I looked for the biaxial strain in the (001) plane at which the band gap of Ga2O3 (C2/m) hits 1.850 eV (tolerance 0.020 eV), using PW91 in SIESTA. Relaxation was done separately, with PBE. Runs are only available at -2, -1, 0, +1 and +2 %.

At −1 % the result is 1.951 eV.

That is too high, and one run doesn't tell which way to go, so I tried +1 %: 1.729 eV.

A straight line through the last two runs reaches the target at about −0.1 %. The nearest available setting is 0 %, which gives 1.854 eV.

This is within the tolerance, and the search is done.